At which pressure does the change in volume per atom of Ba2ZrSnO6 (Fm-3m) reach -2.357 %, within 0.200 %? We answer this with rigid-ion Morse calculations in LAMMPS. The search is limited to 2, 4, 6 and 8 GPa. Runs at other settings are not possible.

First run: 2 GPa, giving -1.172 %. After a first run at the end of the range that came out too high, only one direction is left. 6 GPa gives -3.288 %. A straight line through the last two runs reaches the target near 4.2 GPa. The closest available setting is 4 GPa, which gives -2.263 %. The result meets the tolerance. We stop here.